The task is to find which of 8 crystals that contain ruthenium has a maximum atomic spin moment of 1.9 μB, to within 0.1 μB. The maximum atomic spin moment is calculated for one candidate at a time with HSE06 in the unnamed plane-wave code. The table below lists the density of states near the Fermi level of every candidate, as obtained in earlier calculations.

| candidate | structure | DOS within 0.2 eV of the Fermi level (states/eV per atom) |
|---|---|---|
| NiRuGe | P4/nmm | 0.16 |
| Fe2RuSn | F-43m | 0.55 |
| Fe7Ru | Fm-3m | 0.54 |
| Ba2SrRuS6 | R-3 | 0.28 |
| Ba2SrRuSe6 | R-3 | 0.41 |
| Sr2LiRuO6 | I4/m | 0.24 |
| Ni2Ru2SiGe | P4mm | 0.17 |
| Ca2LiRuO6 | I4/m | 0.23 |

In crystals that contain ruthenium, earlier calculations show the maximum atomic spin moment tending to be larger when the density of states near the Fermi level is higher. Candidates are chosen with this in mind. The first calculation, for Fe7Ru, yields 3.3 μB. Being too high, this points towards a lower density of states near the Fermi level. The candidate Ba2SrRuS6, with a density of states near the Fermi level of 0.28 states/eV per atom, gives 1.9 μB. The result lies within tolerance of the target of 1.9 μB, so the search closes with this crystal.